Screening films that contain oxygen by ionisation energy

The task: among 13 films that contain oxygen, find one with an ionisation energy of 9.21 eV, within 0.20 eV. Each candidate is calculated in turn with HSE06@PBE in GPAW 26.7.0. The geometry was not relaxed here. That step used PBEsol beforehand.

Each candidate has a known band gap. These values come from earlier calculations and are listed below.

```
candidate         crystal structure                     film  band gap (eV)
BaTaSbO6(11-20)                P312                    5.4 Å          4.407
MgZnO2(001)                       –  12 Å, Zn at the surface          2.889
Ga2O3(0001)                    R-3c                   13.5 Å          4.530
Bi2SeO2(101)                 I4/mmm                   11.1 Å          2.114
ZrHfO4(110)                  I4_1/a                    7.1 Å          5.577
GaPO4(110)                   C222_1                    5.0 Å          6.391
Ge2PNO(010)                      Cc                    9.3 Å          2.132
ZnBeO2(110)                   I-42d                    7.5 Å          4.513
Al2SiO5(001)                   Cmcm                   13.6 Å          6.854
AlGaIn2O6(11-20)                R-3                   10.5 Å          3.007
MgO(10-10)                 P6_3/mmc                   12.1 Å          4.663
LaYO3(010)                     C2/m                    3.8 Å          4.231
SrSnO2(010)                  P2_1/m                    4.4 Å          3.010
```

A rule from earlier results applies to films that contain oxygen. Those with a larger band gap mostly have a higher ionisation energy. So the band gap guides the choice.

The search begins with LaYO3(010). It gives 5.42 eV.

The value is below the target. Next is Al2SiO5(001), with a larger band gap of 6.854 eV. It gives 9.20 eV.

That is close enough to 9.21 eV. The search ends after two runs.